Among 11 crystals that contain gallium, the search looks for an elastic constant C12 of 93.0 GPa, allowing 4.0 GPa. Each candidate is calculated separately with MACE-MPA-0 in MACE. Previous calculations provide the following volume per atom for the candidates.

```
candidate     structure  volume per atom (Å³)
ScGaIn2Te6        P-6m2                  33.6
YSc3Ga3In2P9       P31m                  19.1
Al4GaSb2As3       I-4m2                  25.7
Al2Ga5As5P2         R3m                  22.8
Zn2Al3GaO8         R-3m                  10.0
Ga2CO               R3m                  12.6
Al5Ga2BN8          P3m1                  10.4
Al7GaNi4            R3m                  15.2
YGaO3               R32                  12.5
GaInSb2           P-4m2                  32.9
Nb6GaIn            Pm-3                  18.1
```

Earlier results for crystals that contain gallium show that those with a larger volume per atom mostly have a lower elastic constant C12. This guides the choice of candidates.

The first candidate is Nb6GaIn. Its elastic constant C12 comes out as 71.5 GPa. Since the value is below the target, the search moves to a smaller volume per atom. Al7GaNi4, at 15.2 Å³, yields 74.4 GPa. Below target, so the next candidate is Ga2CO, with a smaller volume per atom of 12.6 Å³. It gives 90.2 GPa. The crystal meets the criterion, so no further candidate is needed. Total: three runs.